# Finding a target volume per atom for Si2GeSnO8 (Pm) by varying the biaxial strain in the (001) plane

Using r2SCAN+D3(BJ)-ATM in the unnamed plane-wave code, we calculate the volume per atom of Si2GeSnO8 (Pm) at several settings of the biaxial strain in the (001) plane, looking for the one that gives 9.128 Å³ within 0.010 Å³. Runs are available at -1.5, -0.75, 0, +0.75 and +1.5 % and at no other settings.

Our starting point is +1.5 %, which gives 9.267 Å³.
The value so far is too high. We know that stretching a crystal usually gives it more volume, so the next setting to try is +0.75 %. It gives 9.201 Å³.
From a linear estimate through the last two runs we get about −0.08 %, so we run at the nearest available setting, 0 %. It gives 9.135 Å³.
That result is close enough to 9.128 Å³, and we can stop.